Target for Sr2RuSnO6 (P4/mmm): lattice parameter a of 3.973 Å, tolerance 0.006 Å. The setting varied is pressure. Calculations use PET-OMat-S in UPET 0.3.1. Runs are possible only at 0, 2, 4 and 8 GPa.

Run 1: 0 GPa, result 4.023 Å. As pressure usually shortens the lattice parameters, a value that is too high calls for a step toward 4 GPa. That run gives 3.988 Å. The last step helped but fell short. Going on to 8 GPa gives 3.956 Å. The search ends without a match. The target of 3.973 Å falls between the results for 4 GPa and 8 GPa, two neighbouring settings, and both miss the tolerance. 4 GPa comes closest, with 3.988 Å. Linear interpolation puts the target near 5.9 GPa.